Which of the crystals that contain carbon meets the density requirement

Which of 15 crystals that contain carbon has a density of 13.135 g/cm³, within 0.400 g/cm³? To answer this, the density is calculated with PBE in VASP for one candidate after another.

The known mean atomic mass of all candidates is listed below.

| candidate | structure | mean atomic mass (u) |
|---|---|---|
| In2CO | P-6m2 | 64.41 |
| CoBC | P-6m2 | 27.25 |
| TiTaC2 | P-4m2 | 63.21 |
| HfAl4C4 | P-3m1 | 37.16 |
| Cu3CS | Amm2 | 46.94 |
| CdCoC2S6 | R-3 | 38.77 |
| Mo2GeC | P-4m2 | 69.14 |
| TaWC2 | Pmm2 | 97.20 |
| ZrHf2C2N | I4mm | 81.04 |
| TiMoCN | P3m1 | 42.46 |
| Ta5MoC6 | Cmmm | 89.40 |
| HfTaVC3 | C2/c | 74.40 |
| MoC | WC type | 53.98 |
| CsC8 | Fddd | 25.44 |
| Ta2CN | P4/mmm | 96.98 |

For crystals that contain carbon, earlier results indicate that the density is mostly higher where the mean atomic mass is higher. The choice of candidates follows this trend. A first calculation for CdCoC2S6 gives a density of 3.709 g/cm³. This is too low, so the next candidate has a higher mean atomic mass: Ta2CN, whose mean atomic mass is 96.98 u. It gives 14.629 g/cm³. A linear estimate puts the target at a mean atomic mass of about 89.02 u. Of the remaining crystals, Ta5MoC6 comes closest with 89.40 u, and its calculation gives 13.363 g/cm³. That value is close enough to 13.135 g/cm³, so this crystal is the one sought, found after three runs.